This study addressed the share of Zn replaced by Mg required for a volume per atom of 11.36 Å³ in Zn2SiGeN4 (P2_1), within 0.01 Å³. The volume per atom was calculated with PET-OMat-S using UPET 0.3.1. Only the settings 0, 25, 50, 75 and 100 % were available for the calculations.

The first run, at 50 %, gave 11.29 Å³.

With the value below the target and only one run available, the direction was unknown. A second run at 100 % gave 11.44 Å³.

Drawing a straight line through the last two points gave an estimate of about 73 %. The nearest available setting was 75 %, which gave 11.36 Å³.

With this value within the tolerance, the search ended.